Using PBE in VASP, we calculate the formation energy of 11 crystals of space group C2/m one by one until a value of −0.365 eV/atom, within 0.060 eV/atom, turns up.

From earlier calculations, the mean nearest-neighbour distance of each candidate is already known:

| candidate | mean nearest-neighbour distance (Å) |
|---|---|
| Sc2O3 | 2.0175 |
| LuScN2 | 2.2874 |
| Ba2PbBiS6 | 2.7864 |
| Na2IrO3 | 2.1416 |
| Ca4ScNbSe8 | 2.6901 |
| Ga4GeO8 | 1.8765 |
| SnPbTeS | 3.0152 |
| CsRbLi4I6 | 2.9998 |
| NbW2Mo2 | 2.7399 |
| Sr2TaInN4 | 2.2917 |
| ZrHfSn2S8 | 2.5674 |

The choice is guided by earlier results for crystals of space group C2/m, where a larger mean nearest-neighbour distance mostly went along with a higher formation energy. We start with CsRbLi4I6. Its formation energy comes out as −1.413 eV/atom. The result is below the target, which points to a crystal with a larger mean nearest-neighbour distance. For SnPbTeS, with a mean nearest-neighbour distance of 3.0152 Å, the value obtained is −0.388 eV/atom. The value is within the tolerance, so the search ends with this crystal after two runs.